I searched for the biaxial strain in the (001) plane that gave GeSnO2 (P4/nmm) a band gap of 1.088 eV within 0.020 eV, calculating each setting with rev-vdW-DF2 in VASP. The calculations could only be run at 0, +1.5, +3 and +4.5 %.

The starting point was +3 %, and the run there gave 1.171 eV.

The value was above the target, but a single run gave no direction, so I tried 0 % as well. That gave 0.913 eV.

The last two runs, joined by a straight line, pointed to about +2.0 %. The closest setting I could use was +1.5 %, and it gave 1.078 eV.

Since that was close enough to 1.088 eV, no further runs were needed.